The aim is the biaxial strain in the (0001) plane at which TaNbCo6 (P-6m2) has an in-plane stress of -15.27 GPa (tolerance 1.00 GPa). Runs were done with PBEsol in GPAW 26.7.0. The setting can only take the values -2.4, -1.2, +1.2 and +2.4 %.

The initial calculation at +1.2 % gives 6.21 GPa.

The last value is too high, and more stretching needs more tensile stress. The next setting is therefore -2.4 %, with a result of -15.07 GPa.

The target was -15.27 GPa, and this result is within the tolerance, which ends the search.